Among 13 crystals of space group Pm, we look for one with a density of 4.47 g/cm³, within 0.20 g/cm³. The density is calculated with PET-OMAD-S in UPET for one candidate after another. Before any calculation, we already know the mean atomic mass of each candidate, as listed below.

| candidate | mean atomic mass (u) |
|---|---|
| Si4Ge3Sn | 56.1 |
| Ni2PdRuSi4 | 54.7 |
| Al2In4AsP5 | 61.9 |
| AlGaAsN | 46.4 |
| Ti5Ir6Mo | 124.1 |
| SnPb3Te2Se2 | 144.2 |
| MgZn2CdSe4 | 72.9 |
| MgZn3Ge4Te12 | 102.1 |
| GaIn3SbP3 | 78.6 |
| Cd6Te3Se2S | 103.9 |
| Cu2AgGe | 76.9 |
| Al5GaP6 | 32.5 |
| Sc4GaInN6 | 37.4 |

Among crystals of space group Pm, a higher mean atomic mass has mostly gone together with a higher density in earlier results, and this guides our choice.

First we calculate MgZn3Ge4Te12 and find 6.05 g/cm³.

This is too high, so we turn to a crystal with a lower mean atomic mass: GaIn3SbP3, whose mean atomic mass is 78.6 u. It gives 5.00 g/cm³.

A linear estimate from the last two results points to a mean atomic mass of about 66.7 u. Of those left, Al2In4AsP5 is nearest at 61.9 u. It gives 4.28 g/cm³.

The result for Al2In4AsP5, 4.28 g/cm³, meets the target. Three runs were needed in all.